Strain along [110] under uniaxial stress needed to reach a target band gap in MgF2 (rutile)

The task is to find the strain along [110] under uniaxial stress at which MgF2 (rutile) has a band gap of 6.942 eV, to within 0.005 eV. The calculations use PBEsol+D3 in GPAW. Keep in mind that runs exist only for -0.8, 0, +0.8 and +1.6 %, so the answer must be one of these settings.

We begin at 0 %, where the calculation gives 6.957 eV. The value is above the target. One run alone does not show the direction, so we try +1.6 % next and obtain 6.900 eV. The results at 0 % and +1.6 % bracket the target. A run at +0.8 %, in between, gives 6.930 eV. No available setting meets the target. Of the neighbouring settings 0 % and +0.8 %, whose results bracket 6.942 eV, neither is close enough, and +0.8 % comes nearest with 6.930 eV. Linear interpolation between them puts the target at about +0.44 %.